# Search over share of Cd replaced by Zn for a target volume per atom in CdSe (zinc blende)

This search looks for the share of Cd replaced by Zn at which CdSe (zinc blende) has a volume per atom of 23.65 Å³, within 0.30 Å³. Each run uses PET-OMAD-S in UPET. Runs are available only at 0, 25, 50, 75 and 100 %.

At 0 %, the first run gives 28.15 Å³. The starting setting was the most extreme one available. Its value exceeded the target. Settings on the far side do not exist, so the search moved the other way. With 25 %, the value is 26.60 Å³. From a straight line through the last two runs, the target lies at about 73 %. At 75 %, the nearest setting, the result is 23.75 Å³. The search finished after three runs. The last result is within the tolerance.